Which of 11 nitrogen interstitials in crystals that contain titanium has a defect formation energy of -4.330 eV, within 0.400 eV? The defect formation energy is calculated with r2SCAN in VASP, one candidate at a time. Earlier calculations give the following maximum shifts of a host atom for the candidates.

```
candidate,crystal structure,defect,max. shift of a host atom (Å)
TiB2,P6/mmm,"N interstitial, cell of 25 atoms",0.1
Ti3TaSi4,Pmmm,"N interstitial, cell of 33 atoms",0.3
HfTiN2,P4/mmm,"N interstitial, cell of 33 atoms",0.7
TiAl,WC type,"N interstitial, cell of 37 atoms",0.1
Ti2N,P4_2/mnm,"N interstitial, cell of 25 atoms",0.1
TiTaAl6,P4/mmm,"N interstitial, cell of 33 atoms",0.1
NaTi2O4,spinel,"N interstitial, cell of 29 atoms",1.1
Ti,fcc,"N interstitial, cell of 28 atoms",0.0
TiN,rock salt,"N interstitial, cell of 33 atoms",0.6
HfTi3N4,R-3m,"N interstitial, cell of 33 atoms",0.7
Ti3Al,P6_3/mmc,"N interstitial, cell of 25 atoms",0.1
```

The maximum shift of a host atom serves as a guide here, since earlier results for nitrogen interstitials in crystals that contain titanium show that a larger maximum shift of a host atom mostly comes with a higher defect formation energy. The N interstitial in HfTi3N4 comes first and gives 4.350 eV. Too high, so next comes a crystal with a smaller maximum shift of a host atom: the N interstitial in Ti, at 0.0 Å. It gives -4.341 eV. The crystal fits the target -4.330 eV. The search is finished.